# Search over biaxial strain in the plane normal to [001] for a target pressure of V2O3 (corundum)

The aim was to find the biaxial strain in the plane normal to [001] that brings the pressure of V2O3 (corundum) to −5.2 GPa, within 0.6 GPa. I calculated it with r2SCAN in the unnamed plane-wave code. My runs can be set up at -3.79, +1.32, +1.76 and +2.47 % and nowhere else.

At +1.76 %, the first run gives −3.7 GPa.

The current value is too high. From physics, stretching a crystal lowers the pressure in it. The next setting is therefore +2.47 %, and there the value is −5.1 GPa.

With this result the search is finished, after two runs in total.